Runs with PET-MAD-S 1.6+D3(BJ) in UPET 0.3.1 determine at which biaxial strain in the (100) plane the volume per atom of Zn5HgTe6 (Cm) comes to 27.86 Å³, within 0.06 Å³. The settings open to calculation are -3, -2, -1 and 0 %, and no others.

Starting at -1 % gives 28.59 Å³.
So far the result is too high, and because stretching a crystal usually gives it more volume, the search moves to -3 %: 27.82 Å³.
With 27.82 Å³, the run at -3 % meets the target after two runs.